The question was which of 14 crystals that contain nickel had a Young's modulus of 196.2 GPa, within 6.0 GPa. I calculated the Young's modulus for one candidate at a time with SevenNet-0 in SevenNet 0.13.0.

The volume per atom of each candidate was already known from earlier calculations:

```
candidate,structure,volume per atom (Å³)
Al4Ni3Ag,R-3m,13.876
Co2NiPd,Pmmm,12.150
MnFeCo4Ni2,P3m1,10.690
Ni2PdPtGe4,Pm,15.110
Mg4Zn2CoNiF16,P-1,11.662
CoNiCuRu,I-4m2,11.863
Co2NiPt3,C2/m,13.617
NiIr3Si4,Pm,13.867
In2NiAgPd,P3m1,18.517
CoNi2Cu,Pmm2,11.129
NiRuSn8,I-4c2,23.295
NiAuPd4Sn2,Pmmm,16.435
NiP2O6,P-31m,8.917
Al6CoNi2,I4/mmm,14.916
```

I relied on a trend seen in earlier results for crystals that contain nickel: a larger volume per atom mostly came with a lower Young's modulus.

My first pick was Ni2PdPtGe4, with a result of 76.0 GPa.

That was too low, so I took a crystal with a smaller volume per atom next: NiP2O6, with a volume per atom of 8.917 Å³. It gave 219.8 GPa.

A straight line through the last two results put the target at a volume per atom of about 9.933 Å³. Of the crystals left, MnFeCo4Ni2 came nearest (10.690 Å³), and it gave 195.5 GPa.

The result was within the tolerance, so the search among the crystals ended here after three runs.